### A target mean nearest-neighbour distance among crystals that contain ruthenium

The task is to find, among 11 crystals that contain ruthenium, a crystal with a mean nearest-neighbour distance of 2.35 Å, to within 0.02 Å. Each candidate is calculated separately with PBE in SIESTA 5.4.2. The mean atomic mass of every candidate is known beforehand and is shown below.

| candidate | structure | mean atomic mass (u) |
|---|---|---|
| CoRu | R-3m | 80 |
| AlCuRu | half-Heusler | 64 |
| Nb2RuWO8 | Cmm2 | 50 |
| NbRuO4 | Cmmm | 43 |
| TaRu3 | R-3m | 121 |
| CuRu2 | fluorite | 89 |
| Sr2TaRuO6 | P4/mmm | 55 |
| Ru4Ge3Pb | R3 | 104 |
| CoRu | CsCl type | 80 |
| Sr2ZrRuO6 | C2/m | 46 |
| Cu2AgRu | P3m1 | 84 |

A trend from earlier results guides the choice. Among crystals that contain ruthenium, those whose mean atomic mass is higher mostly have a mean nearest-neighbour distance that is larger. First in line is CoRu (CsCl type). The calculated mean nearest-neighbour distance is 2.54 Å. That is too high, so next we pick a crystal with a lower mean atomic mass: AlCuRu, at 64 u. It gives 2.52 Å. We are above the target, so the next crystal should have a lower mean atomic mass. Nb2RuWO8 fits, with 50 u, and gives 2.00 Å. The last two results define a straight line. It reaches the target at a mean atomic mass of roughly 59 u, so we take Sr2TaRuO6, with 55 u. The result is 2.13 Å. The search ends here without a match. Judging by the results so far and the rule that guided the search, the wanted crystal should have a mean atomic mass between 55 u and 64 u. None of the untried candidates falls in that range. The closest result came from AlCuRu, at 2.52 Å.